### The in-plane stress of Ta3NbO10 (Amm2) as a function of biaxial strain in the (001) plane

The aim of this series is to determine at which biaxial strain in the (001) plane the in-plane stress of Ta3NbO10 (Amm2) reaches 1.4 GPa, within 0.3 GPa. Calculations with SevenNet-l3i5 in SevenNet are used to answer this. Calculations can be carried out only at the following settings: -1.6, -0.8, +0.8 and +1.6 %.

The initial run was made at -0.8 % and produced -1.3 GPa. The value obtained so far is too low. Since more stretching needs more tensile stress, the next run was made at +0.8 %, which gives 1.3 GPa. The search is therefore complete, having required two runs in total.